## Tuning the lattice parameter a of Al2SbAs (R3m) by share of Sb replaced by Si

Calculations with LDA, run in CP2K 2026.2, were set up to find the share of Sb replaced by Si at which the lattice parameter a of Al2SbAs (R3m) reached 4.128 Å, give or take 0.004 Å. Only a fixed set of settings was available for the simulations: 0, 6.25, 12.5 and 25 %.

The first run, at 12.5 %, gave 4.110 Å. The first value was too low. Without knowing which way to move, we ran a second calculation at 6.25 %, which gave 4.129 Å. That settled it. The result lay within the tolerance, and two runs had been enough.